The question addressed is which of 15 crystals of three elements has a minimum direct gap of 1.9 eV, within 0.2 eV. The minimum direct gap is calculated one candidate at a time with revPBE+D3(BJ) in CP2K 2026.2. The crystal structures had been relaxed with PBE+D3(BJ) before these calculations were made.

The table below lists the known mean atomic mass of each candidate.

| candidate | structure | mean atomic mass (u) |
|---|---|---|
| B6PN5 | Amm2 | 13.82 |
| ZnSnO2 | P4mm | 54.02 |
| GaIn3Se4 | Pm | 91.26 |
| Bi3SbTe6 | Cm | 151.43 |
| SrPbF4 | P4/nmm | 61.80 |
| CaPbF4 | P4/nmm | 53.88 |
| AuTeI | P2_1/c | 150.49 |
| CdSnO2 | P4mm | 65.78 |
| GeAsSe | Pnna | 75.51 |
| HgSO4 | Pmn2_1 | 49.44 |
| In6Se5S | Cm | 92.99 |
| BaPbF4 | P4/nmm | 70.09 |
| Ga2SeS | R3m | 62.62 |
| SrH4O3 | Pmc2_1 | 17.46 |
| AlB5N6 | R32 | 13.76 |

Among crystals of three elements, a higher mean atomic mass has mostly been found together with a smaller minimum direct gap in earlier results. The choice of the next candidate is guided by this.

1. A first calculation was made for Ga2SeS, giving 1.1 eV.
2. Since the result was too low, HgSO4 was chosen next for its lower mean atomic mass of 49.44 u. A value of 1.8 eV was obtained.

The target of 1.9 eV is met by this crystal, so the search is ended here.